We search 11 crystals of space group Fm-3m for an effective electron mass of 0.46 mₑ, within 0.02 mₑ, running mBJ in VASP 6.6.1 for one candidate at a time. These calculations start from structures that had already been relaxed with PBE. The table below lists the band gap for each candidate, taken from earlier calculations.

| candidate | band gap (eV) |
|---|---|
| YF3 | 6.80 |
| Ba2TiPbO6 | 1.72 |
| ScTaGe2O6 | 2.59 |
| BiF3 | 5.13 |
| NaYZr2O6 | 3.15 |
| Sr2HfTiO6 | 3.56 |
| Sr2TiSnO6 | 3.56 |
| TaPb2BiO6 | 1.69 |
| CsRbCd2F6 | 6.28 |
| SbF3 | 4.49 |
| Ba2TiSnO6 | 3.13 |

Earlier results for crystals of space group Fm-3m show that those with a larger band gap mostly have a larger effective electron mass. We use this to guide the choice.

We start with Ba2TiPbO6. Its effective electron mass comes out as 0.34 mₑ. Because the result is too low, ScTaGe2O6 is calculated next. Its band gap of 2.59 eV is larger, and it yields 0.36 mₑ. The result is below the target, which points to a crystal with a larger band gap. For NaYZr2O6, with a band gap of 3.15 eV, the value obtained is 0.68 mₑ. From the last two results, a linear estimate places the target at a band gap of about 2.76 eV. Among the candidates left, Ba2TiSnO6 with 3.13 eV is nearest. It gives 0.46 mₑ. This crystal meets the target, and the search ends after four runs.